To find the pressure at which the lattice parameter c of ScInCdO4 (R3m) comes to 27.85 Å, give or take 0.04 Å, I did a series of PBE runs in VASP 6.6.1. I have 0, 3, 6 and 12 GPa to choose from when setting up runs, and nothing in between.

I began with 0 GPa and got 28.26 Å. The result so far is too high. Since pressure usually shortens the lattice parameters, I moved to 6 GPa, which gives 27.85 Å. That is within the tolerance, so the search ends here.